For SnO2 (rutile), the biaxial strain in the (001) plane that gives a lattice thermal conductivity at 300 K of 26.7 W/(m K), within 0.5 W/(m K), is sought here with PBEsol in VASP 6.6.1. The accessible settings are limited to 0, +1.5, +3 and +4.5 %, and no intermediate values can be run.

A first run at 0 % yields 37.7 W/(m K). With the first run at the end of the available range and its result too high, all remaining candidates lie on one side. +1.5 % is tried next and gives 36.2 W/(m K). Since the last step was too small, the next run goes further, to +3 %, and gives 32.5 W/(m K). Next, a linear estimate through the last two runs gives about +5.4 %, so the run is made at +4.5 %, the nearest available. It gives 26.9 W/(m K). This is within the tolerance of the target, and the search ends.